The aim is to find, among 11 crystals of three elements, one with an effective hole mass of 0.89 mₑ ± 0.03 mₑ. Candidates are calculated one by one with GLLB-SC in GPAW 26.7.0. Relaxation of the structures was done earlier with r2SCAN, not with the method used here. Earlier calculations give the minimum direct gap for each candidate. These values are listed below.

| candidate | minimum direct gap (eV) |
|---|---|
| SnPbO3 (P4mm) | 4.2 |
| CsTlF3 (Fm-3m) | 3.9 |
| TiSiC2 (P6_3mc) | 2.0 |
| ZnSnN2 (Pna2_1) | 0.9 |
| SrAs2C (R-3m) | 1.5 |
| MgTiSe3 (R-3) | 1.3 |
| TiZnN2 (P3m1) | 2.6 |
| CaGeN2 (R-3m) | 3.0 |
| KBrO3 (R3m) | 5.8 |
| Sc2GaN3 (I4/mmm) | 2.0 |
| GaAlP2 (R3m) | 3.0 |

The choice is guided by earlier results for crystals of three elements. In these, the effective hole mass is mostly larger where the minimum direct gap is larger.

We start with MgTiSe3, which gives 0.39 mₑ. The value is below the target, so we pick a larger minimum direct gap. CaGeN2 has 3.0 eV and gives 0.91 mₑ. This crystal matches the target. No further candidates are needed.